# Which biaxial strain in the (001) plane gives Si5GeN8 (I-4) the wanted band gap

To find the biaxial strain in the (001) plane at which the band gap of Si5GeN8 (I-4) is 3.370 eV, within 0.010 eV, I ran a series of calculations with PBEsol in Quantum ESPRESSO. The settings open to us are 0, +1, +2 and +3 %, and no other values can be run.

My starting point was 0 %, and the result there was 3.559 eV. Since the starting run sat at the extreme end of the range and its result was already too high, the search could only move the other way. I tried +1 % next and got 3.501 eV. On a straight line through the previous two points the target falls at about +3.3 %. Taking the nearest setting, +3 %, gave 3.365 eV. Since this lies within the tolerance, the search was complete after three runs.